Calculations with CHGNet 0.3.0, run in the chgnet package, can tell us at which biaxial strain in its plane the film height of ScBiSb2Te6 (single layer) comes to 7.19 Å, within a tolerance of 0.01 Å. It helps to keep in mind that the calculations cover just 0, +0.5, +1 and +1.5 %, and nothing beyond these settings.

At 0 %, the starting point, the result is 7.25 Å. The first run already used a setting at one end of the available range, and its result came out too high. That leaves only settings on one side to try, so the next run uses +1 %. It gives 7.12 Å.

If the result changed in a straight line, the target would lie at about +0.46 %. The run at +0.5 %, the nearest available setting, gives 7.19 Å. That result lies within the tolerance, and the search ends here, after three runs.